The aim here is to find the strain along [100] under uniaxial stress at which ZnCd3Se4 (Pm) attains a volume per atom of 27.52 Å³, to within 0.01 Å³. The volume per atom is computed with r2SCAN in VASP. It should be kept in mind that the calculations were restricted to 0, +0.8, +1.6 and +2.4 %.

At 0 %, the initial run returns 27.27 Å³.

The current value is too low, and the physics offers a clear guide here: stretching a crystal usually gives it more volume. Following this, the search turns to +0.8 %, where the value is 27.35 Å³.

A linear estimate from the last two results places the target near +2.50 %. We therefore run at +2.4 %, the closest available setting, and obtain 27.52 Å³.

That result is close enough to the target, so no further runs are needed. In total the search took three runs.

The following table summarizes each of the runs described above, in order of execution.

| strain (%) | volume per atom (Å³) |
|---|---|
| 0 | 27.27 |
| 0.8 | 27.35 |
| 2.4 | 27.52 |